**Finding the thickness of a hydrogen-capped film with (10-10) faces that gives SiGe (wurtzite) a chosen minimum direct gap**

Using PBE in Quantum ESPRESSO 7.5, we search for the thickness of a hydrogen-capped film with (10-10) faces at which the minimum direct gap of SiGe (wurtzite) comes to 0.835 eV, allowing a deviation of 0.020 eV. All structures enter these calculations after a prior relaxation with PBEsol. The setting must come from the list 6.8, 10.1, 13.5 and 16.9 Å, as these are the only values at which a run is possible.

At 6.8 Å, the starting point, the calculation yields 1.075 eV. With the first run at the outermost setting and its value too high, all remaining settings lie on a single side. The calculation therefore continues with 13.5 Å, which yields 0.706 eV.

The results at 6.8 Å and 13.5 Å bracket the target. We therefore calculate at 10.1 Å, between them, and find 0.827 eV. The value falls within the tolerance, which concludes the search.